# Locating the share of S replaced by As at which TiSeS (sheet) reached the desired distance to the site's neighbours

The question was at which share of S replaced by As the distance to the site's neighbours of TiSeS (sheet) would reach 2.538 Å, within 0.006 Å. Calculations with PBE in the unnamed code were used to answer it. No settings other than 0, 8.33, 14.29 and 25 % could be used for the runs.

Starting at 14.29 %, the calculation gave 2.519 Å. As the result lay below the target and the direction was not yet known, a second run was made at 8.33 %. This gave 2.517 Å.

Since the last step had gone in the wrong direction, 25 %, on the other side, was taken next. It gave 2.541 Å. This lay within the tolerance of the target, and the search ended there after three runs.